Among 15 crystals of three elements, the aim was a mean nearest-neighbour distance of 1.87 Å to within 0.05 Å. Each candidate was calculated in turn with r2SCAN in GPAW 26.7.0.

For guidance, the mean atomic mass was already available for every candidate, as listed.

```
candidate	mean atomic mass (u)
CuAg2Sn (P3m1)	99.50
InAuBi (P4/nmm)	173.59
La2BC3 (Amm2)	54.11
Ni2AuBi (F-43m)	130.83
Al7Si7Ge2 (P3m1)	33.17
SrMgTe2 (P4/mmm)	91.78
HfZnN2 (I4_1/amd)	67.97
Al2PN (P3m1)	24.74
HgCdTe2 (P-4m2)	142.05
InAuGe (half-Heusler)	128.14
HfTiO4 (I4_1/amd)	48.39
H4BrN (P-43m)	16.32
NbSi2C3 (P3m1)	30.85
Cd2TeSe (Pmn2_1)	107.85
TaMo3C4 (Pm-3m)	64.61
```

In earlier results for crystals of three elements, the mean nearest-neighbour distance was mostly larger when the mean atomic mass was higher. The candidates were chosen with this in mind.

1. The first candidate was H4BrN, with a mean nearest-neighbour distance of 1.27 Å.
2. The result was below the target, so HfZnN2 came next, at a higher mean atomic mass of 67.97 u. It gave 2.18 Å.
3. A linear estimate from the last two results gave a mean atomic mass of about 50.37 u. The closest remaining candidate was HfTiO4 (48.39 u), which gave 1.85 Å.

That matched the target of 1.87 Å, so the search stopped after three runs.